**The mean nearest-neighbour distance of Cr3GaO (Pm-3m) as a function of pressure**

Calculations with vdW-DF-cx, done in SIESTA 5.4.2, are used to find the pressure at which the mean nearest-neighbour distance of Cr3GaO (Pm-3m) comes to 2.0298 Å, within a tolerance of 0.0020 Å. For reference, the available settings are 0, 5, 10 and 15 GPa, and no others.

We begin at 0 GPa, which gives 2.0568 Å.

It is known that pressure usually brings the atoms closer together. With the current value too high, the next setting to try is 5 GPa, which yields 2.0434 Å.

A straight line through the last two runs reaches the target at about 10.1 GPa. The nearest available setting is 10 GPa, which gives 2.0310 Å.

This lies within the tolerance, so the search ends after three runs.